Among 9 crystals of space group Cmcm, we seek an effective electron mass of 0.524 mₑ, allowing a deviation of 0.020 mₑ. Calculations with r2SCAN+rVV10 in VASP 6.6.1 proceed one candidate at a time.

The starting point is the band gap of each candidate, which earlier calculations supply as follows.

```
candidate	band gap (eV)
Pb3SeO6	2.395
Sn3SO6	2.742
PbS	1.338
InB2N3	1.066
PbTe	0.867
ZnS	0.616
GaIn2N3	0.515
Ge3SO6	3.193
B3PN2	1.079
```

The choice of candidates draws on earlier results for crystals of space group Cmcm: within this group, a larger effective electron mass mostly accompanies a larger band gap.

For PbTe, our first candidate, the calculation yields 0.203 mₑ. This result is too low, so we turn to a crystal with a larger band gap: PbS, whose band gap is 1.338 eV. It gives 0.244 mₑ. We are below the target and move to Pb3SeO6, whose band gap of 2.395 eV is larger. This gives 0.572 mₑ. After three runs, the search ends without a match. The results so far, together with the rule that guides the search, place the wanted crystal at a band gap between 1.338 eV and 2.395 eV, but none of the untried candidates falls in that range. The closest result belongs to Pb3SeO6, at 0.572 mₑ.